Calculations with PBE in the unnamed code were run for Zr (hcp) to find the biaxial strain in the plane normal to [001] giving a volume per atom of 23.30 Å³, within 0.04 Å³. Runs could be carried out only at -2.39, -0.35, 0, +0.84, +1.13 and +4.98 %.

A first run was made at 0 %. It gave 23.41 Å³. The next setting followed from physics: stretching a crystal usually gives it more volume. As the value was too high, we ran -0.35 %, which gave 23.31 Å³. This was within the tolerance, and the search ended there.